**Setting biaxial strain in the (001) plane to obtain a target volume per atom for Ge4Se3S (Pm)**

Runs with rev-vdW-DF2 in VASP 6.6.1 were made to find the biaxial strain in the (001) plane at which Ge4Se3S (Pm) had a volume per atom of 21.66 Å³, within 0.06 Å³. The set of settings at which runs could be made was restricted to -3, -2, -1 and 0 %.

The search began at 0 %, which gave 22.83 Å³. The run left the value too high. As stretching a crystal usually gives it more volume, the setting was moved to -1 %, and the result was 22.45 Å³.

From the last two runs, a linear estimate placed the target near -3.1 %. The nearest available setting, -3 %, gave 21.66 Å³. This was within the tolerance of the target, and the search ended after three runs.